Biaxial strain in the (10-10) plane as a means of adjusting the mean nearest-neighbour distance of MgZn5O6 (P3m1)

We sought the biaxial strain in the (10-10) plane at which the mean nearest-neighbour distance of MgZn5O6 (P3m1) reaches 1.963 Å, within 0.002 Å, using PET-OMAD-S calculations in UPET. Only the settings -3, -1.5, 0, +1.5 and +3 % can be computed.

A first calculation at +3 % yielded 1.986 Å.

So far the result is too high. It is known that stretching a crystal usually moves its atoms apart. The search therefore moves to +1.5 %. There the value is 1.979 Å.

From the last two runs, a linear estimate puts the target at about −1.9 %. The run at the nearest setting, −1.5 %, yielded 1.963 Å.

This lies within the tolerance of the target value. No further runs are needed.